Using revPBE+D3(BJ) in CP2K, I searched for the strain along [110] under uniaxial stress at which GaAlN2 (P4/mmm) has a transverse strain of 0.44 %, within 0.04 %. I can only run the calculation at the following settings: -1.5, -0.75, +0.75 and +1.5 %.

A first calculation at +0.75 % gives -0.21 %.

The current value is too low. From physics, a crystal that is stretched in one direction usually shrinks across it. The next setting is therefore -1.5 %, and there the value is 0.44 %. This is within the tolerance, so I ended the search here.